Which of 9 crystals of the CsCl type has a Grüneisen parameter of 2.09 (tolerance 0.02)? Candidates are evaluated sequentially with LDA in VASP. Earlier calculations give the formation energy of each candidate:

| candidate | formation energy (eV/atom) |
|---|---|
| CaTl | -0.5654 |
| CaHg | -0.6843 |
| VMo | -0.1356 |
| AlRu | -0.6472 |
| VCr | -0.0932 |
| AlNi | -0.7115 |
| AlCo | -0.6925 |
| MgAg | -0.2734 |
| AlIr | -0.9666 |

Earlier results for crystals of the CsCl type show that a higher formation energy mostly accompanies a smaller Grüneisen parameter. This trend guides the choice of candidates.

Starting with AlRu, the Grüneisen parameter is 1.85.

The result is too low. Next is a crystal with a lower formation energy: AlIr, with -0.9666 eV/atom. It gives 2.10.

This crystal is therefore identified as the one sought, and no further candidates are examined.